Goal: find one of 11 crystals of space group Im-3 with a net spin moment per atom outside the frozen 4f shells of 0.8 μB, within 0.1 μB. Candidates are calculated one by one with PBE+U in VASP 6.6.1. The following table gives the known volume per atom of the candidates. All values are from earlier calculations.

| candidate | volume per atom (Å³) |
|---|---|
| DyMn4Cu3O12 | 10.2 |
| DyCo3Ni4O12 | 9.7 |
| HoMn4Cr3O12 | 10.5 |
| ErCr7O12 | 10.4 |
| PrFe4Co3O12 | 10.5 |
| NdMn4Cu3O12 | 10.4 |
| NdMn7O12 | 10.8 |
| DyMn4Co3O12 | 10.2 |
| TmAl4Ni3O12 | 9.2 |
| TbCo7O12 | 9.2 |
| TbCo4Ni3O12 | 9.6 |

In earlier results for crystals of space group Im-3, the volume per atom and the net spin moment per atom outside the frozen 4f shells mostly rise together. A larger volume per atom points to a larger net spin moment per atom outside the frozen 4f shells. This guides the search.

First we calculate NdMn7O12. The net spin moment per atom outside the frozen 4f shells is 1.4 μB.

Above the target, so we move to a smaller volume per atom. DyMn4Cu3O12 has 10.2 Å³ and gives 0.8 μB.

This crystal meets the target of 0.8 μB. The search ends here.